Which strain along [100] under uniaxial stress gives Ga2CdS4 (I-4) a uniaxial stress of 0.60 GPa, within 0.10 GPa, is the question here, and calculations with PET-MAD-S 1.6 in UPET 0.3.1 settle it. We restrict the runs to -3, -1.5, +1.5 and +3 %, and no intermediate settings are computed.

A first run at -3 % returns -1.14 GPa. The current result is too low, and more stretching needs more tensile stress. The next run therefore uses +1.5 % and yields 0.60 GPa. With this result inside the tolerance, the search concludes.